At what biaxial strain in the (110) plane does the volume per atom of Li2O (antifluorite) reach 7.85 Å³, within 0.02 Å³? Calculations with PET-MAD-S 1.6+D3(BJ) in UPET 0.3.1 answer the question. The calculations could be run only at 0, +0.8, +1.6 and +2.4 %.

The search begins at +2.4 %, which gives 8.04 Å³. The result is too high. Basic physics says that stretching a crystal usually gives it more volume. This makes +1.6 % the sensible next setting. It returns 7.94 Å³. Following a straight line through the last two points leads to about +0.88 %. The nearest setting on offer is +0.8 %, and it yields 7.84 Å³. This result is close enough to the target of 7.85 Å³. The search is over after three runs.